The aim is to find which of 11 crystals of three elements has a mean nearest-neighbour distance of 2.2612 Å, within 0.0300 Å. The mean nearest-neighbour distance is calculated for one candidate at a time with PBEsol in VASP 6.6.1. Each candidate is listed below with its known mean atomic mass.

```
candidate             mean atomic mass (u)
Ti3GeO8 (Cm)                            29
ZnSe3C (R-3c)                           63
CsKSe (half-Heusler)                    84
Fe2CoIr (Cmmm)                          91
Cu2AgIr (C2/m)                         107
FePO3 (R3m)                             27
YInN2 (C2/m)                            58
LaSc3N4 (I4/mmm)                        41
Ag3PS3 (R3c)                            64
Li2Sn2C3 (R3m)                          41
Ta2Nb3N5 (P-6m2)                        71
```

For crystals of three elements, earlier results indicate that the mean nearest-neighbour distance is mostly larger when the mean atomic mass is higher. This rule guided the next choice. The search begins with YInN2, which gives 2.3463 Å. The value is above the target, and LaSc3N4, with a lower mean atomic mass of 41 u, is tried next. It gives 2.2836 Å. LaSc3N4 gives 2.2836 Å and meets the target after two runs.